# Ti3Co3Si2Ge (P-62m): finding the pressure that gives a target volume per atom

This study searches for the pressure that brings the volume per atom of Ti3Co3Si2Ge (P-62m) to 12.46 Å³, to within 0.03 Å³, using PBEsol calculations in Quantum ESPRESSO. Runs can be performed at 0, 3, 6 and 12 GPa, and at no settings in between.

A first calculation at 0 GPa returns 12.82 Å³. At this point the result is too high. It is known that pressure lowers the volume per atom. This points the search toward 3 GPa, where the value is 12.63 Å³. According to a straight line through the previous two runs, the target lies at about 5.7 GPa. At 6 GPa, the setting closest to this, the calculation gives 12.45 Å³. This is within the tolerance of the target, so the search ends here.